This page records a search among 9 crystals that contain titanium for a density of states near the Fermi level of 0.472 states/eV per atom, with a tolerance of 0.020 states/eV per atom. Each candidate is calculated in turn with rev-vdW-DF2 in VASP 6.6.1. The crystal structures were relaxed beforehand with LDA.

The following table lists the candidates together with their mean atomic mass, known beforehand.

| candidate | structure | mean atomic mass (u) |
|---|---|---|
| LiTiS2 | P-3m1 | 30 |
| TiIrO4 | Cmmm | 51 |
| Ti2CuIr | P2_1/m | 88 |
| TiSi | Pnma | 38 |
| Ti2NiCu | P2_1/m | 54 |
| Ti2CuRu | P2_1/m | 65 |
| TiN | rock salt | 31 |
| Ti2VCu3 | P3m1 | 56 |
| Ti2CoCu | P2_1/m | 55 |

The choice is guided by earlier results for crystals that contain titanium, in which candidates with a higher mean atomic mass mostly have a higher density of states near the Fermi level.

We start with Ti2CoCu, which gives 1.008 states/eV per atom. The result is too high. Choosing a lower mean atomic mass, we take LiTiS2, whose mean atomic mass is 30 u, and get 0.480 states/eV per atom. That makes this the crystal we were after, and the search is complete.